Here the search runs over 13 crystals that contain vanadium: the aim is a maximum atomic spin moment of 1.313 μB, within 0.030 μB, and each candidate is calculated on its own with PBE+D3(BJ) in VASP 6.6.1.

Previous calculations supply the volume per atom of all the candidates, gathered in the table below.

\begin{tabular}{lr}
\hline
candidate & volume per atom (Å³) \\
\hline
VSn3Se4S4 (P-3m1) & 22.5 \\
VWO4 (P-6m2) & 11.0 \\
VSnSe4 (P3m1) & 22.6 \\
HfVPtSe6 (P3m1) & 21.4 \\
VW3Se3S5 (P3m1) & 18.1 \\
VPtSe2S2 (Pm) & 18.7 \\
HfVSe4 (P2/m) & 21.4 \\
VSn4SeS9 (P3m1) & 21.7 \\
VInSe2S2 (P-6m2) & 20.0 \\
Ta3VSe8 (P3m1) & 20.5 \\
NbVW2S8 (Pmm2) & 17.5 \\
TiVTe2S2 (P3m1) & 21.0 \\
VMo3Se4S4 (P3m1) & 18.3 \\
\hline
\end{tabular}

Earlier results for crystals that contain vanadium show that those with a larger volume per atom mostly have a larger maximum atomic spin moment as well, which helps to guide the choice.

The first candidate is Ta3VSe8, with a maximum atomic spin moment of 0.914 μB. The result falls short, pointing to a crystal with a larger volume per atom. We take VSnSe4, at 22.6 Å³, and obtain 1.313 μB. This crystal is the one the search set out to find.